At which share of C replaced by Ge does the lattice parameter a of C (diamond) reach 5.5969 Å, within 0.1000 Å? Calculations with GFN1-xTB in tblite 0.8.0 answer this. Calculations are available only at the following settings: 0, 12.5, 50, 87.5 and 100 %.

Our starting point is 12.5 %, which gives 3.8500 Å. This is too low, and a single run does not show which way to go. So a second run is made at 50 %. It gives 4.6316 Å. A straight line through the last two runs reaches the target at about 96 %. The nearest available setting is 100 %, which gives 5.7994 Å. Taking the last two runs and joining them with a straight line, we expect the target at roughly 91 %. The closest available setting, 87.5 %, gives 5.5406 Å. This lies close enough to the target, and we stop here.